This part of the data set asks which of 15 films with (110) faces has an electron affinity of 1.9 eV, within 0.1 eV. The electron affinity is calculated for one candidate at a time with HSE06@PBE in GPAW. The crystal structures had been relaxed with PBEsol before these calculations were made. Previous calculations provide the band gap of each candidate. They are summarised in the table below.

| candidate | crystal structure | film | band gap (eV) |
|---|---|---|---|
| Ta2O5(110) | Cmmm | 11.1 Å | 4.2 |
| LiI(110) | rock salt | 4.2 Å | 4.7 |
| HfSiO4(110) | F-43m | 5.8 Å | 2.7 |
| ZrO2(110) | – | 7 Å, Zr at the surface | 5.2 |
| SiSn(110) | zinc blende | 12.7 Å, H-capped | 1.5 |
| GeSe2(110) | I-42d | 10.2 Å | 2.3 |
| GaAgSe2(110) | I-42d | 8.4 Å | 2.4 |
| Na4H3F(110) | P4/mmm | 9.5 Å | 4.3 |
| ZnCdTe2(110) | I-42d | 8.9 Å | 2.4 |
| In2AsP(110) | – | 8 Å, As at the surface | 1.7 |
| Al5As2P3(110) | – | 10 Å, As at the surface | 1.5 |
| NaBr(110) | rock salt | 8.4 Å | 4.8 |
| LiF(110) | rock salt | 21.3 Å | 8.1 |
| LiAgTe(110) | half-Heusler | 11.5 Å | 2.0 |
| GaInP2(110) | I-42d | 8.0 Å | 1.9 |

Within films with (110) faces, previous results show an opposite trend between the two properties: as the band gap increases, the electron affinity mostly decreases. The next candidate is chosen with this in mind. First, ZnCdTe2(110) is calculated. Its electron affinity is 3.3 eV. That is above the target. The next candidate therefore has a larger band gap: LiI(110), at 4.7 eV, which gives 1.9 eV. The search stops here, since this crystal is the one that was looked for.